The question now is which of 11 crystals of space group P4/mmm has a formation energy of -0.820 eV/atom, to within 0.100 eV/atom. I calculate the formation energy with PBEsol in VASP, one candidate at a time. For each candidate the mean nearest-neighbour distance is already available from earlier calculations. I list them here.

| candidate | mean nearest-neighbour distance (Å) |
|---|---|
| CaW2PbS6 | 2.5141 |
| Co2NiPt | 2.5311 |
| La2ScNiO6 | 2.0662 |
| Ti2InS4I | 2.4596 |
| Sn2Pb2TeSe3 | 3.0594 |
| Ti4Ag3Ir | 2.7141 |
| Ba2SnPbSe6 | 2.8505 |
| Mg2HfTiO6 | 2.0694 |
| LuTi2S4I | 2.4350 |
| ZrWO4 | 2.1339 |
| BaSrBiSb5 | 3.4229 |

I rely on a pattern seen earlier for crystals of space group P4/mmm: those with a larger mean nearest-neighbour distance mostly show a higher formation energy.

1. To begin, I calculate Ti4Ag3Ir and obtain a formation energy of -0.138 eV/atom.
2. Since the value lies above the target, I choose a crystal with a smaller mean nearest-neighbour distance. This is LuTi2S4I (2.4350 Å), which gives -1.330 eV/atom.
3. A straight line through the last two results puts the target at a mean nearest-neighbour distance of about 2.5544 Å. Of the crystals left, Co2NiPt comes nearest, at 2.5311 Å, and it gives -0.057 eV/atom.
4. A linear estimate from the last two runs gives a mean nearest-neighbour distance of about 2.4735 Å. The closest candidate still available is Ti2InS4I, at 2.4596 Å, and it comes out at -0.764 eV/atom.

That is within the tolerance, so this is the crystal I was looking for.